In this example, the question is which of 11 crystals that contain sodium has an elastic constant C11 of 20 GPa, within 4 GPa. We calculate the elastic constant C11 for one candidate at a time, using PET-MAD-S 1.6 in UPET. Before we start, let's look at the volume per atom of each candidate, as found in earlier calculations.

| candidate | structure | volume per atom (Å³) |
|---|---|---|
| NaLiV2O4 | P-3m1 | 8.773 |
| Na3Li3P2 | P3m1 | 19.116 |
| Cs2NaBr3 | P-3m1 | 39.689 |
| NaPb3 | Cu3Au type | 29.351 |
| Na3Li3As2 | P3m1 | 20.653 |
| Na4PBr2N | P3m1 | 22.698 |
| NaSnHBr2 | P4/mmm | 27.211 |
| NaAsTe2 | P4/mbm | 29.418 |
| Na6BiP | P-6m2 | 26.848 |
| K2NaBiF6 | P4/mmm | 18.401 |
| Na3Li2F5 | R-3m | 10.497 |

What do earlier results for crystals that contain sodium tell us? Mostly, a larger volume per atom goes together with a lower elastic constant C11, and we will let this guide the choice.

Starting with K2NaBiF6, the calculation yields 129 GPa. The value lies above the target. A crystal with a larger volume per atom is therefore next: NaSnHBr2, whose volume per atom is 27.211 Å³. It gives 68 GPa. Because the result is too high, we choose NaAsTe2, whose volume per atom of 29.418 Å³ is larger. Its result is 20 GPa. Here we have found the crystal we wanted, after three runs.